Among 12 crystals of space group P4/mmm, we looked for a maximum zone-centre phonon frequency without LO shift of 189.8 cm⁻¹ to within 20.0 cm⁻¹, calculating one candidate at a time with HSE06 in the unnamed plane-wave code.

The table below gives the known mean atomic mass of each candidate.

| candidate | mean atomic mass (u) |
|---|---|
| Rh2WMo | 121 |
| InPd2Sn | 112 |
| KSrHf2O6 | 58 |
| TiAlPt2 | 116 |
| ZnCdO2 | 52 |
| NbCo2Rh | 78 |
| KSrZr2O6 | 41 |
| KSrTi2O6 | 32 |
| In4AuPd | 127 |
| La2CuPd | 112 |
| GaAu5P | 155 |
| NiPt2Sn | 142 |

The choice followed earlier results for crystals of space group P4/mmm, in which a higher mean atomic mass was mostly accompanied by a lower maximum zone-centre phonon frequency without LO shift.

1. A first calculation for ZnCdO2 gave 487.6 cm⁻¹.
2. This was too high, so a crystal with a higher mean atomic mass came next: InPd2Sn, whose mean atomic mass is 112 u. It gave 171.0 cm⁻¹.

The result was within the tolerance, and the search ended with this crystal.